Aim: among 15 crystals of space group P3m1, find one with a Young's modulus of 41.34 GPa (tolerance 10.00 GPa). Each candidate is calculated in turn with SevenNet-l3i5, using SevenNet. Earlier calculations already give the mean nearest-neighbour distance of every candidate. Listed below.

| candidate | mean nearest-neighbour distance (Å) |
|---|---|
| Cd4TeSeS2 | 2.623 |
| Ta2VCN2 | 2.166 |
| HfNbAlC | 2.397 |
| ZrHfAlN3 | 2.155 |
| AlGa4InAs6 | 2.513 |
| Si5Ge6Sn | 2.446 |
| Al8AsP7 | 2.384 |
| TiMoC | 2.103 |
| Ta2WMoP4 | 2.488 |
| Ti3Ta3Al2C4 | 2.269 |
| Si7Ge5 | 2.401 |
| TaV2MoCN3 | 2.131 |
| Al2WMoN4 | 1.924 |
| Al7Co4Ag3 | 2.532 |
| Al6CoCu2Ag | 2.453 |

For crystals of space group P3m1, a larger mean nearest-neighbour distance has mostly gone with a lower Young's modulus in earlier results. This guides the choice here. Began with Al2WMoN4 and got 156.62 GPa. Going to a larger mean nearest-neighbour distance because the value is too high: ZrHfAlN3, mean nearest-neighbour distance 2.155 Å, result 276.49 GPa. This went the wrong way. ZrHfAlN3 does not follow the rule, so there is more to it than the mean nearest-neighbour distance. Search continues. Going to a larger mean nearest-neighbour distance because the value is too high: Cd4TeSeS2, mean nearest-neighbour distance 2.623 Å, result 36.61 GPa. This is the crystal sought (target 41.34 GPa). Search stopped after three runs.